Here 13 films that contain zirconium are screened for a minimum direct gap of 2.808 eV, with a tolerance of 0.100 eV, by calculating one candidate after the other with PBEsol in GPAW.

For each candidate, the mean nearest-neighbour distance is known from previous calculations and is shown below.

| candidate | crystal structure | film | mean nearest-neighbour distance (Å) |
|---|---|---|---|
| ZrTiO4(100) | Pmma | 3.9 Å | 1.892 |
| SrZrBi2(11-20) | R-3m | 4.3 Å | 2.994 |
| ZrHfC2(10-10) | R-3m | 3.8 Å | 2.164 |
| BaCaZr2O6(100) | Imm2 | 8.8 Å | 2.100 |
| ZrGeTe4(110) | Cmc2_1 | 11.5 Å | 2.719 |
| ZrSiN2F2(010) | Fdd2 | 9.8 Å | 1.747 |
| ZrGeO4(100) | I-4m2 | 5.7 Å | 1.865 |
| ZrO2(010) | Pnma | 4.0 Å | 1.948 |
| ZrHfO4(010) | Pc | 5.2 Å | 1.991 |
| ZrS2(100) | Pca2_1 | 6.4 Å | 2.414 |
| MgZr2O5(001) | Cmcm | 5.2 Å | 1.927 |
| ZrHfS4(010) | P2_1/m | 7.5 Å | 2.429 |
| ZrCdN2(10-10) | R-3m | 3.8 Å | 2.136 |

Since earlier results for films that contain zirconium show that a larger mean nearest-neighbour distance mostly comes with a smaller minimum direct gap, that relation is used to decide which candidate to try. First up is ZrHfC2(10-10), with a result of 0.487 eV. As the result lies below the target, the search continues with ZrSiN2F2(010), where the mean nearest-neighbour distance is smaller at 1.747 Å, and obtains 2.839 eV. That matches the target of 2.808 eV, and the search ends after two runs.